In this part we want to find which of 9 crystals of space group P3m1 that contain nitrogen has a density of states near the Fermi level of 0.369 states/eV per atom, within 0.007 states/eV per atom. The density of states near the Fermi level is calculated for one candidate at a time with LDA in Quantum ESPRESSO. The geometries were relaxed first, using r2SCAN, and then kept fixed for these calculations. The table below lists the mean atomic mass of each candidate, which we already know.

| candidate | mean atomic mass (u) |
|---|---|
| ZrHfTiN3 | 60 |
| Ti3TaAl2N2 | 51 |
| ZrHfRuN3 | 69 |
| HfNb2CN2 | 67 |
| Ti3NbAl2N2 | 40 |
| Ti3Al2RuN2 | 41 |
| Ti3VAl2N2 | 35 |
| NbWCN | 76 |
| HfW2CN2 | 98 |

Earlier results for crystals of space group P3m1 that contain nitrogen show that those with a higher mean atomic mass mostly have a lower density of states near the Fermi level. We used this to guide which candidate to try. We started with Ti3VAl2N2, which gives 0.546 states/eV per atom. This is higher than we want, so we went to ZrHfRuN3, whose mean atomic mass of 69 u is higher. We get 0.365 states/eV per atom. That is close enough, so this is the one.